The width of the top valence band of ZnSnP2 (chalcopyrite) depends on the pressure, and the task is to find the setting at which it equals 1.45 eV within 0.02 eV. All calculations use r2SCAN in the unnamed code. It should be kept in mind that the runs are restricted to the settings -2, -1, 0, 1.8, 4.2, 9, 18, 45 and 60 GPa.

The initial run is made at -2 GPa and gives 1.37 eV.

With the first run at an extreme setting and its value too low, all remaining choices lay on one side. Of these, 0 GPa was taken next. Its result was 1.45 eV.

This result lies close enough to the target, so no further runs are needed.